The question is which of 11 films with (100) faces has an ionisation energy of 5.699 eV, within 0.200 eV. The ionisation energy is calculated with r2SCAN in VASP 6.6.1, one candidate at a time. All calculations start from geometries that had been relaxed with LDA.

Earlier calculations give the band gap for each candidate, as shown below.

| candidate | crystal structure | film | band gap (eV) |
|---|---|---|---|
| NaAlSi(100) | P4/nmm | 4.1 Å | 0.58 |
| TiSnO4(100) | I-4m2 | 7.6 Å | 3.38 |
| Bi2Se3(100) | Pnma | 17.5 Å | 1.17 |
| ZrHfO4(100) | Pmmn | 7.1 Å | 4.02 |
| YSc5N6(100) | C2/m | 9.6 Å | 0.59 |
| SiGeO4(100) | Pmn2_1 | 8.3 Å | 1.91 |
| GaTlSe2(100) | I4/mcm | 3.9 Å | 1.25 |
| SiSn(100) | Pmma | 16.6 Å, H-capped | 0.82 |
| Al3As2P(100) | I-4m2 | 7.9 Å | 1.48 |
| Mg2ZnO3(100) | P2_1/m | 5.1 Å | 1.42 |
| Ga2S3(100) | Imm2 | 12.6 Å | 2.28 |

Earlier results for films with (100) faces show that those with a larger band gap mostly have a higher ionisation energy, and this trend guided the choice.

A calculation for YSc5N6(100), the first candidate, yields 3.381 eV.

The result lies below the target, and the search moves to a larger band gap. For Ga2S3(100) (2.28 eV) the calculation yields 6.239 eV.

Drawing a straight line through the last two points suggests a band gap of roughly 1.96 eV, and SiGeO4(100), at 1.91 eV, is the closest candidate left. Its value is 7.145 eV.

The result for SiGeO4(100) moved away from the target, contrary to the rule of thumb, which shows that the band gap is not the only factor. Since the value exceeds the target, the next candidate is SiSn(100), whose band gap is smaller at 0.82 eV. Its result is 4.507 eV.

The straight line connecting the two most recent results reaches the target at a band gap of about 1.31 eV, so GaTlSe2(100), with 1.25 eV, is calculated next. It gives 5.709 eV.

Its result meets the target of 5.699 eV within the tolerance, which identifies it as the crystal sought.